Task: among 8 crystals that contain tungsten, find one with a Fermi velocity of 7.5 ×10⁵ m/s (tolerance 0.1 ×10⁵ m/s). Method: PBEsol+SOC, in Elk, one candidate per run. The crystal structures were relaxed beforehand with PBE. The table gives the known mean atomic mass of each candidate.

```
candidate,structure,mean atomic mass (u)
WSe3,ReO3 type,105.19
TaW2,Fmmm,182.88
AlW,P4/mmm,105.41
W2Mo,Fmmm,154.54
WMo,Cmmm,139.90
WC,WC type,97.93
TiW,Cmmm,115.85
WS3,ReO3 type,70.00
```

Trend for crystals that contain tungsten from earlier results: higher mean atomic mass, mostly higher Fermi velocity. The candidates are chosen accordingly.

Run 1, WS3: 5.2 ×10⁵ m/s. The result falls short of the target. Next: TiW, whose mean atomic mass is higher (115.85 u). Result: 3.9 ×10⁵ m/s. Result for TiW: further from the target, against expectation from mean atomic mass. The search continues nonetheless. Since the last result is too low, the next candidate has a higher mean atomic mass: TaW2, at 182.88 u, giving 7.5 ×10⁵ m/s. This meets the target of 7.5 ×10⁵ m/s, so the search ends with this crystal.